Search for a target effective hole mass among crystals of space group I-4m2

Among 11 crystals of space group I-4m2, one with an effective hole mass of 0.261 mₑ within 0.040 mₑ is sought. Each candidate is calculated separately using PBEsol in VASP. From earlier calculations, the band gap of each candidate is known. The values are given in the following table.

| candidate | band gap (eV) |
|---|---|
| Al3Sb2P | 0.8 |
| Zn7Se2S5 | 1.7 |
| Zn5Se2S3 | 1.6 |
| Al2Ga2InAs5 | 0.6 |
| Al2InP2N | 0.3 |
| ThHfSi2O8 | 4.7 |
| Al2InSb2As | 0.3 |
| Ga2InB2N5 | 1.6 |
| Sc5In2N7 | 1.7 |
| AlGa4SbAs4 | 0.3 |
| Al3As2P | 1.3 |

Earlier results for crystals of space group I-4m2 show that those with a larger band gap mostly have a larger effective hole mass. This was used to guide the choice. AlGa4SbAs4 is calculated first. Its effective hole mass is 0.072 mₑ. The value is under the target. Next is Al3Sb2P, whose band gap is larger, at 0.8 eV. The result is 0.209 mₑ. A straight line through the last two results puts the target at a band gap of about 1.0 eV. Of the candidates left, Al3As2P comes nearest, with 1.3 eV, and it gives 0.268 mₑ. This crystal is therefore the one that was looked for.